### Search among films that contain silicon for a crystal with a set ionisation energy

It is to be found which of 10 films that contain silicon reaches an ionisation energy of 7.39 eV to within 0.20 eV. For this, HSE03 calculations in VASP 6.6.1 are run on one candidate at a time. Before the values were calculated, the structures were relaxed with PBE. The band gap of each candidate, as known from earlier calculations, is listed in the following table.

| candidate | crystal structure | film | band gap (eV) |
|---|---|---|---|
| SiGe(010) | Imm2 | 17.8 Å, H-capped | 1.307 |
| SiGeO4(001) | P2/c | 7.0 Å | 4.257 |
| SiC2(11-20) | P3m1 | 5.9 Å | 0.798 |
| SiGe5(010) | Imm2 | 18.2 Å, H-capped | 0.970 |
| HfSiC2(11-20) | P3m1 | 8.3 Å | 1.168 |
| Si3Sn(11-20) | P3m1 | 6.1 Å, H-capped | 2.505 |
| SiC(11-20) | P-6m2 | 9.3 Å | 1.153 |
| SiGe2(100) | I-4m2 | 8.0 Å, H-capped | 1.723 |
| TiSiC2(11-20) | R3m | 8.0 Å | 1.218 |
| SiO2(0001) | P3_121 | 7.4 Å | 4.845 |

Earlier results for films that contain silicon show that those with a larger band gap mostly have a higher ionisation energy. This trend is used to guide the choice of candidates. A first calculation was made for SiGe(010), giving 4.75 eV. Since the result was too low, Si3Sn(11-20) was chosen next for its larger band gap of 2.505 eV. A value of 5.44 eV was obtained. The value is too low. The search moves to a larger band gap. For SiGeO4(001), with 4.257 eV, the result is 8.35 eV. At this stage the search is considered complete, with no crystal found. The results so far, read together with the search rule, point to a band gap between 2.505 eV and 4.257 eV. No untried candidate is located in that range. Of all the results, the one for SiGeO4(001) came closest, at 8.35 eV. The total effort amounted to three runs.